# Search over biaxial strain in the (001) plane for a target minimum direct gap in LuTa2InO8 (P2)

The search described below seeks the biaxial strain in the (001) plane at which LuTa2InO8 (P2) has a minimum direct gap of 4.36 eV, within 0.01 eV, with every run done with rSCAN in VASP. The geometries were taken from an earlier relaxation with r2SCAN. Runs are available at -1.5, 0, +1.5 and +3 % and at no other settings, which means the setting in question can only be one of these.

A first calculation at 0 % yields 4.32 eV. Since the value is too low and one run cannot indicate the direction, a second calculation is carried out at +1.5 %, with a result of 4.26 eV. From a straight line through the last two runs, the target should be reached at about -1.0 %. The next run is therefore made at -1.5 %, the nearest setting available, and gives 4.35 eV. This lies within the tolerance, so the search ends here after three runs.